This search looks for the pressure that gives Zr3Ag3Hg2 (Pmm2) a lattice parameter b of 5.778 Å ± 0.005 Å. The runs are made with PBEsol in the unnamed plane-wave code. Runs are possible only at 0, 2, 4 and 8 GPa.

The search starts at 4 GPa. The result is 5.819 Å. So far the value is too high. It is known that pressure usually shortens the lattice parameters. This points to 8 GPa as the next setting. The result is 5.775 Å. This meets the target of 5.778 Å. The search took two runs.